We want to find the biaxial strain in the (001) plane that brings the strain normal to the plane of LaTiO3 (cubic perovskite) to 1.1 %, with a tolerance of 0.2 %, using r2SCAN calculations in VASP. We are restricted to the settings -2.4, -1.2, +1.2 and +2.4 %, and no other runs can be performed.

At −2.4 %, the starting point, the result is 2.0 %. So far the value is too high. Since a crystal that is stretched in a plane usually gets thinner across it, the next setting should lie on the side that corrects this, and we therefore try +1.2 %, which gives −1.0 %. A linear estimate from the last two points puts the target at roughly −1.3 %, so the next run is at −1.2 %, the nearest setting we can use. It yields 1.0 %. That is close enough to 1.1 % to meet the tolerance, and the search is therefore finished.

For reference, every run from this exercise is collected in the following table in the order it was carried out.

| strain (%) | normal strain (%) |
|---|---|
| −2.4 | 2.0 |
| 1.2 | −1.0 |
| −1.2 | 1.0 |